Problem: at which biaxial strain in the (001) plane does the volume per atom of WSi2 (I4/mmm) reach 13.21 Å³, within 0.04 Å³? Calculations with WC in SIESTA 5.4.2 answer this. Only the following settings are available: -3.6, -2.4, -1.2 and 0 %.

The first run, at −2.4 %, gives 12.97 Å³. So far the result is too low, and stretching a crystal usually gives it more volume. This points to −1.2 % as the next setting. It gives 13.22 Å³. That result is close enough to the target of 13.21 Å³, and the search stops after two runs.